### Biaxial strain in the (010) plane as a route to a target strain normal to the plane in Zr2Hf4C3N3 (Cm)

Which biaxial strain in the (010) plane gives Zr2Hf4C3N3 (Cm) a strain normal to the plane of 0.8 %, within 0.1 %, is determined here by calculations with MACE-MPA-0 in MACE. Runs could be performed at -2.4, -1.2, +1.2 and +2.4 % and at no other settings.

Starting at +2.4 %, the value obtained is -1.3 %. Here the value was too low, and a crystal that is stretched in a plane usually gets thinner across it. The next setting chosen on that basis was +1.2 %, giving -0.7 %. Although the last step moved in the right direction, it fell short, and a run further on at -1.2 % gives 0.8 %. That result is within the tolerance, and no further runs were needed.